Pressure as a control parameter for the volume per atom of Ta2O5 (C2/c)

For Ta2O5 (C2/c), the pressure is sought at which the volume per atom comes to 11.686 Å³, with a tolerance of 0.030 Å³. Each run is a vdW-DF-cx calculation in SIESTA 5.4.2. Calculations are available only at 0, 2, 4 and 6 GPa.

At 0 GPa, the starting point, the value is 11.877 Å³.

It is known that pressure lowers the volume per atom. Given a result that is too high, the search continued with 2 GPa, which gave 11.697 Å³. This meets the target 11.686 Å³ within the tolerance, and no further run is needed.